We determine the strain along [001] under uniaxial stress at which the density of Pb6Te2Se3S (Pm) reaches 8.25 g/cm³ to within 0.01 g/cm³, using PBEsol calculations performed with VASP. Runs could be performed exclusively at -3, -1.5, 0, +1.5 and +3 %, and no intermediate settings were considered.

We begin at +3 %, which gives 8.20 g/cm³.
The current value is too low. As stretching a crystal usually lowers its density, the appropriate next setting is 0 %, for which the calculation returned 8.28 g/cm³.
The straight line through the preceding two runs meets the target at roughly +1.1 %. At the nearest available setting, +1.5 %, the result is 8.24 g/cm³.
This falls within the tolerance, and the search is accordingly concluded.